The question here is at which strain along the line at right angles to a shortest lattice vector under uniaxial stress the film height of Sb2S2O (single layer) reaches 3.356 Å, within 0.004 Å. We answer it with PBEsol+D3 calculations in SIESTA. Calculations are possible at 0, +1.2, +2.4 and +4.8 %, and at no other settings.

At +1.2 %, the first calculation comes out at 3.340 Å. Since the result falls short and a single run shows no direction, we check 0 % as well. There the value is 3.357 Å. Since the value is within the tolerance, the workflow stops at this point.